To find the biaxial strain in the (0001) plane at which Al2PN (R3m) has a band gap of 0.251 eV (within 0.010 eV), I ran a series of LAK calculations in VASP. Structural relaxation was carried out separately, with PBE, prior to these calculations. It should be said that the calculations are restricted to -0.75, 0, +0.75 and +1.5 %.

At +1.5 %, the calculation gives 0.377 eV. With the first run at the end of the available range giving a value that is too high, all remaining settings lie on one side of it. Of these, +0.75 % is tried next and gives 0.320 eV. A straight line through the last two runs reaches the target at about -0.16 %. The nearest available setting is 0 %, which gave 0.255 eV. That is close enough to the target of 0.251 eV, and the search concludes after three runs.